Finding the biaxial strain in the (0001) plane at which WMoS4 (P-6m2) reaches a target volume per atom

The aim is the biaxial strain in the (0001) plane that brings the volume per atom of WMoS4 (P-6m2) to 17.88 Å³, within 0.02 Å³. Calculations with MACE-MPA-0+D3(BJ) in MACE answer this. Calculations are available only at 0, +0.5, +1 and +1.5 %.

The first run, at +1.5 %, gives 18.28 Å³. As stretching a crystal usually gives it more volume and the result so far is too high, the search moves to +1 %, giving 18.14 Å³.

A straight line through the last two runs reaches the target at about +0.07 %. The nearest available setting, 0 %, gives 17.87 Å³. This is within tolerance of the target, and the search ends.